### Ionisation energy across a set of films with (10-10) faces

This section looks for an ionisation energy of 5.82 eV, to within 0.07 eV, among 9 films with (10-10) faces. The ionisation energy of each candidate is computed separately with LDA in VASP 6.6.1. Earlier calculations give the band gap for every candidate, as shown in the following table.

| candidate | crystal structure | film | band gap (eV) |
|---|---|---|---|
| InP(10-10) | wurtzite | 3.6 Å | 1.71 |
| SiO2(10-10) | R32 | 4.6 Å | 3.56 |
| CdTe(10-10) | wurtzite | 3.9 Å | 1.72 |
| RbFeMo2O8(10-10) | P-3m1 | 9.7 Å | 0.55 |
| InN(10-10) | wurtzite | 12.2 Å | 0.19 |
| SiC(10-10) | wurtzite | 10.6 Å, H-capped | 2.57 |
| ScAlN2(10-10) | R-3m | 3.5 Å | 1.64 |
| B6AsP2N3(10-10) | P31m | 8.7 Å | 0.49 |
| Al2GaInO6(10-10) | P-3m1 | 5.4 Å | 1.76 |

The choice is guided by earlier results for films with (10-10) faces, in which a larger band gap mostly coincides with a higher ionisation energy. Starting with Al2GaInO6(10-10), the result is 6.56 eV. This is too high, so a crystal with a smaller band gap is next: RbFeMo2O8(10-10), with a band gap of 0.55 eV. It gives 5.30 eV. Below the target, the search moves to a larger band gap and takes InP(10-10) (1.71 eV). This gives 5.45 eV. The result falls short of the target. The next candidate therefore has a larger band gap: CdTe(10-10) (1.72 eV), which gives 5.47 eV. The search produced no match. Its rule and the results obtained narrow the required band gap to between 1.72 eV and 1.76 eV, and no candidate still untested lies in that range. Of the crystals computed, CdTe(10-10) gave the closest value, 5.47 eV.